Among 12 crystals of space group R-3c, we look for one with a mean nearest-neighbour distance of 2.7226 Å ± 0.0400 Å. Candidates are calculated one by one with PBEsol in the unnamed code. The mean atomic mass of each candidate is already known:

```
candidate  mean atomic mass (u)
LiOsO3                       49
Ga2C3N6                      24
LaMnO3                       48
ScTiO3                       28
SrZrO3                       45
Ca3N2                        30
LiNbO3                       30
CrBO3                        22
FeBO3                        23
Gd2O3                        72
Zr3S                         76
Ag2Br3                       91
```

Earlier results for crystals of space group R-3c show that those with a higher mean atomic mass mostly have a larger mean nearest-neighbour distance. This guides the choice.

The first candidate is LiOsO3, with a mean nearest-neighbour distance of 1.9101 Å. The last result is below the target, so Ag2Br3 follows, whose mean atomic mass of 91 u is higher. It yields 2.7311 Å. This is the crystal the search was looking for. It took two runs.